Which biaxial strain in the (0001) plane gives LaHg2 (P6/mmm) a maximum zone-centre phonon frequency without LO shift of 123.99 cm⁻¹, within 1.00 cm⁻¹? To find out, we calculate the maximum zone-centre phonon frequency without LO shift with PET-OMat-S in UPET at several settings. The choice is restricted to -3, -2, -1 and 0 %, since these are the only settings at which a run can be made.

We begin at 0 % and obtain 109.01 cm⁻¹. An extreme setting was used first, and it produced a value below what we want. The search can only go one way from there. The next run, with -1 %, gives 114.48 cm⁻¹.

The last two points, joined by a straight line, reach the target at about -2.7 %. At -3 %, the nearest setting, the result is 126.26 cm⁻¹. The target is caught between -3 % and -1 %. A run at -2 %, in between, gives 120.20 cm⁻¹. Linear interpolation between -3 % and -2 % suggests the target of 123.99 cm⁻¹ would be reached at about -2.6 %, but that is not one of the available settings. Neither -3 % nor -2 % lands within the tolerance. The closer one is -3 %, which gives 126.26 cm⁻¹.